In this example we ask which of 9 crystals that contain barium has a volume per atom of 13.436 Å³, within 0.800 Å³. The volume per atom is calculated for one candidate at a time, using PBE in VASP.

For every candidate the mean atomic mass is already known, as listed in the following table.

```json
[
  {"candidate": "BaReO3", "structure": "P6_3/mmc", "mean atomic mass (u)": 74.3},
  {"candidate": "BaCaYBiO6", "structure": "F-43m", "mean atomic mass (u)": 57.1},
  {"candidate": "Ba4Se3S", "structure": "Pm-3m", "mean atomic mass (u)": 102.3},
  {"candidate": "BaSc2ZrO6", "structure": "R32", "mean atomic mass (u)": 41.4},
  {"candidate": "BaSrSb", "structure": "Imm2", "mean atomic mass (u)": 115.6},
  {"candidate": "Ba3Ru2O7", "structure": "I4/mmm", "mean atomic mass (u)": 60.5},
  {"candidate": "Ba6GeTeN2", "structure": "P-6m2", "mean atomic mass (u)": 105.2},
  {"candidate": "Ba2YCu5S6", "structure": "C2/m", "mean atomic mass (u)": 62.4},
  {"candidate": "BaFeAuAs2", "structure": "I-4m2", "mean atomic mass (u)": 108.0}
]
```

Earlier results for crystals that contain barium show that those with a higher mean atomic mass mostly have a larger volume per atom. We use this trend to guide our choice.

Our starting candidate is Ba3Ru2O7, whose volume per atom is found to be 14.832 Å³.

This is too high, so we next choose a crystal with a lower mean atomic mass: BaCaYBiO6, whose mean atomic mass is 57.1 u. It gives 15.893 Å³.

Here the rule of thumb fails: the result for BaCaYBiO6 is further from the target. The mean atomic mass is a useful guide, but not a complete one. We are above the target, so we look for a lower mean atomic mass. The choice falls on BaSc2ZrO6, with 41.4 u, which gives 13.634 Å³.

Its value matches the target of 13.436 Å³ within the tolerance, so this crystal is the one we sought.